# Finding the biaxial strain in the (0001) plane that gives GaGeBiTe4 (R3m) a target in-plane stress

We want to find the biaxial strain in the (0001) plane at which GaGeBiTe4 (R3m) has an in-plane stress of −0.6 GPa, to within 0.1 GPa, using rev-vdW-DF2 in VASP 6.6.1. The settings open to us are -2, -1, +1 and +2 %, and no runs are possible in between.

At −2 %, the first calculation yields −1.3 GPa. Our current value is too low. Physics points the way here: more stretching needs more tensile stress. Following that, we moved to −1 % and obtained −0.6 GPa. That is close enough to the target of −0.6 GPa, and no further runs are needed.